## Tuning the volume per atom of BN (P6_3/mmc) through the strain along [11-20] under uniaxial stress

To find the strain along [11-20] under uniaxial stress at which BN (P6_3/mmc) attains a volume per atom of 8.460 Å³, within 0.020 Å³, we performed a series of LDA calculations with SIESTA. Since runs are possible only at -2.4, -1.2, 0, +1.2 and +2.4 %, the answer is restricted to these values.

Starting at 0 %, we obtain 8.544 Å³.

It is known that stretching a crystal usually gives it more volume. As the current result was too high, this pointed to −2.4 % as the next setting, and the run there gave 8.389 Å³.

A straight line through the last two results reaches the target at about −1.3 %. The nearest available setting is −1.2 %, which gives 8.467 Å³.

This value lies within the tolerance, so the search was complete after three runs.